### Screening crystals of space group Imm2 that contain phosphorus for a chosen longitudinal speed of sound

Out of 8 crystals of space group Imm2 that contain phosphorus, which one has a longitudinal speed of sound of 6.2 km/s within 0.1 km/s? Candidates are calculated one at a time with PBEsol in VASP to answer this. Earlier calculations already give the volume per atom for every candidate, as listed here:

| candidate | volume per atom (Å³) |
|---|---|
| GaInBP3 | 18.4 |
| Al2InP3 | 21.9 |
| Ga3Sb2P | 25.4 |
| Al2GaP2N | 16.7 |
| Al3P2N | 16.5 |
| GaIn2P3 | 23.5 |
| AlGa2P2N | 16.6 |
| AlGaInP3 | 21.9 |

For crystals of space group Imm2 that contain phosphorus, earlier results show that the longitudinal speed of sound is mostly lower where the volume per atom is larger, so the search follows that trend. Starting with AlGa2P2N, the calculation gives 6.8 km/s. The result is too high, so a crystal whose volume per atom is larger comes next. That is Al2GaP2N (16.7 Å³), which gives 7.4 km/s. For Al2GaP2N the value went the wrong way despite the rule of thumb, which shows that the volume per atom alone does not decide the outcome. Even so, the search goes on. Being too high, this calls for a candidate with a volume per atom that is larger. AlGaInP3, at 21.9 Å³, gives 5.9 km/s. That is too low, so the next candidate should have a volume per atom that is smaller: GaInBP3, with 18.4 Å³. It gives 6.2 km/s. This is the one we were after, which ends the search after four runs.